## Search over the biaxial strain in the (0001) plane for a target minimum direct gap in HfSnS4 (P-3m1)

At which biaxial strain in the (0001) plane does HfSnS4 (P-3m1) attain a minimum direct gap of 1.50 eV (tolerance 0.01 eV)? This is addressed with vdW-DF-cx calculations performed in SIESTA 5.4.2. Calculations are available only at the following settings: -1.2, 0, +1.2 and +2.4 %.

The search starts at +2.4 %, giving 1.58 eV.

An extreme setting was tried first. Its result was too high, which leaves only the settings on one side of it. Of these, 0 % is run next and gives 1.51 eV. This agrees with the target within the tolerance. The search ends after two runs.